The biaxial strain in the (001) plane at which the minimum direct gap of ZnTe (zinc blende) reaches 2.821 eV, within 0.010 eV, is sought by calculations with PBE0@PBE in GPAW. The calculations were performed on structures relaxed in advance with PBEsol. Only the settings 0, +0.8, +1.6 and +2.4 % are available for runs.

The initial calculation is performed at 0 % and yields 2.907 eV. +1.6 % was chosen next and gave 2.740 eV. It was selected because the first run, made at an extreme setting, gave a value that was too high, which leaves only the settings on one side. A straight-line estimate through the last two points gives about +0.82 %. The nearest available setting is +0.8 %, and it yields 2.823 eV. The result is close enough to 2.821 eV, so the search is ended. In total, three runs were made.